# Which of the crystals that contain gallium has the wanted minimum direct gap

Search among 11 crystals that contain gallium for one with a minimum direct gap of 2.29 eV, with a tolerance of 0.10 eV. The minimum direct gap of each candidate is calculated in turn, with optB88-vdW in VASP. Structures were relaxed beforehand with PBEsol. Known mean atomic mass for all candidates:

```
candidate   structure  mean atomic mass (u)
ScAlGaN3         I4mm                    31
Al3GaS6           R-3                    34
Al2GaInO6          Cm                    33
GaAlN2         P4/mmm                    31
ScGa2InO6          R3                    40
LiGaW2O8         P2/c                    48
Al3GaO6           R-3                    25
AlGa3As2P2       P3m1                    56
GaAlAs2           R3m                    62
Sc2AlGaO6       P-6m2                    28
Sc3GaN4          R-3m                    33
```

Earlier results for crystals that contain gallium show that those with a higher mean atomic mass mostly have a smaller minimum direct gap. This guides the choice among the candidates.

Al3GaS6 is calculated first and gives 1.37 eV. With the value too low, Al3GaO6 comes next for its lower mean atomic mass of 25 u, and it gives 4.90 eV. With the value too high, Al2GaInO6 comes next for its higher mean atomic mass of 33 u, and it gives 2.30 eV. This is the crystal we were looking for, so the search stops here.